Question: at which biaxial strain in the plane normal to [111] does the shortest interatomic distance of KBr (rock salt) reach 3.362 Å, within 0.002 Å? Answered by calculations with PBE in the unnamed plane-wave code. Only the settings -0.83, 0, +0.83 and +2.08 % are available for calculation.

Run 1 (0 %): 3.352 Å.

The value so far is too low. Since stretching a crystal usually moves its atoms apart, the next setting is +0.83 %, on the side this indicates. It gives 3.362 Å. This is close enough to the target, and the search ends here after two runs.